We search 13 crystals that contain oxygen for one with a band gap of 2.21 eV, within 0.20 eV, and calculate each candidate in turn with QSGW in VASP 6.6.1. The crystal structures used here are relaxed beforehand with r2SCAN.

For each candidate we already know the mean atomic mass, as listed below.

| candidate | structure | mean atomic mass (u) |
|---|---|---|
| BaZrO3 | cubic perovskite | 55.31 |
| Sc2ZrPbO6 | R32 | 48.43 |
| MgAl2O4 | spinel | 20.32 |
| La2AlGaO6 | R-3 | 47.05 |
| Zn5CdO6 | R32 | 44.61 |
| La2ScAlO6 | R-3 | 44.58 |
| ScPO4 | Cmmm | 23.32 |
| ZnPbO3 | R-3 | 64.12 |
| LaAlO3 | R-3c | 42.78 |
| CaO | rock salt | 28.04 |
| SrO | rock salt | 51.81 |
| Ca2MgO3 | P-3m1 | 25.41 |
| Ca2TaAlO6 | Fm-3m | 38.41 |

For crystals that contain oxygen, earlier results link a higher mean atomic mass to a smaller band gap in most cases, and we pick candidates accordingly.

We begin with Zn5CdO6 and obtain a band gap of 3.34 eV. Too high, so we pick SrO, with a higher mean atomic mass of 51.81 u, and get 6.53 eV. The result for SrO runs against the rule of thumb, so other factors besides the mean atomic mass play a part. We need a lower result, so we take ZnPbO3, with a higher mean atomic mass of 64.12 u. The calculation gives 2.20 eV. So this crystal is the one we look for, found after three runs.